### Search over pressure for a given volume per atom in ScGa3N4 (P-6m2)

Calculations with LDA in SIESTA 5.4.2 serve to determine the pressure at which ScGa3N4 (P-6m2) reaches a volume per atom of 11.39 Å³, within 0.02 Å³. The accessible settings are limited to 0, 1.5, 3, 4.5 and 6 GPa, and no intermediate values can be run.

The first run, at 3 GPa, gives 11.20 Å³.

So far the result is too low, and pressure lowers the volume per atom. This points to 0 GPa as the next setting, which yields 11.38 Å³. Here the result falls within the tolerance, which concludes the search.